### Finding the biaxial strain in the (100) plane at which Zn2SeS (Cm) reaches a target density

We look for the biaxial strain in the (100) plane that brings the density of Zn2SeS (Cm) to 4.659 g/cm³ (tolerance 0.005 g/cm³), using Stillinger-Weber in LAMMPS. Runs are possible only at -1, -0.5, 0, +0.5 and +1 %.

Starting at 0 %, the calculation returns 4.682 g/cm³.

The current result is too high. It is known that stretching a crystal usually lowers its density. This points to +1 %, which gives 4.630 g/cm³.

The last two runs, joined by a straight line, point to about +0.44 %. The next run, at +0.5 %, the nearest available setting, gives 4.656 g/cm³.

This meets the target: at +0.5 %, the value is 4.656 g/cm³, after three runs.